At what biaxial strain in the (11-20) plane does the band gap of LaLuO3 (P3m1) equal 4.779 eV to within 0.005 eV? This is determined by mBJ calculations in VASP. The atomic positions and cell shapes come from an earlier relaxation with r2SCAN. Only the settings -1.6, -0.8, 0, +0.8 and +1.6 % can be computed.

Run 1: at 0 %, result 4.844 eV. Since the result lies above the target and one run fixes no direction, a further run is made at -0.8 %. It yields 4.865 eV.

The linear estimate based on the last two runs is +2.48 %. At +1.6 %, the nearest setting available, the result is 4.778 eV. At +1.6 %, with 4.778 eV, the target of 4.779 eV is met after three runs.